# Which of the crystals that contain tin reaches the wanted band gap

The aim here is to find which of 9 crystals that contain tin has a band gap of 2.47 eV within 0.10 eV, calculating the band gap with r2SCAN0 in the unnamed plane-wave code for one candidate at a time. The candidates are listed below together with their mean atomic mass, known in advance.

```
candidate    structure  mean atomic mass (u)
ZnAu2SnSe3S         Cm                   106
ZnAg2SnSe3S         Cm                    84
HfSnO4          I4_1md                    60
GeSn4Te5          R-3m                   119
ZnCuAgSnS4         I-4                    60
SnO2            rutile                    50
Cs2Sn2O3          R-3m                    79
ZnCu2SnSe3S         Cm                    73
TiSnO4          I4_1md                    38
```

The choice of candidates was guided by a trend seen earlier for crystals that contain tin: where the mean atomic mass is higher, the band gap is mostly smaller. The search begins with SnO2, which gives a band gap of 4.38 eV. Since the result lies above the target, the next candidate has a higher mean atomic mass. It is Cs2Sn2O3, at 79 u, and it gives 2.48 eV. The value is close enough to 2.47 eV to identify this crystal as the one sought, after two runs.